At which biaxial strain in the (11-20) plane does the mean nearest-neighbour distance of InN (wurtzite) come to 2.2059 Å, within 0.0008 Å? We find out with PW91 in SIESTA. We can run the calculation only at -1, -0.5, 0, +0.5 and +1 %.

We start at 0 %. The result is 2.1996 Å. Here stretching a crystal usually moves its atoms apart. Our result is too low, so +0.5 % is the sensible next step. It yields 2.2027 Å. The linear estimate from the last two runs is about +1.02 %. The nearest setting we can use is +1 %. The result is 2.2059 Å. That is close enough to 2.2059 Å, and we stop here after three runs.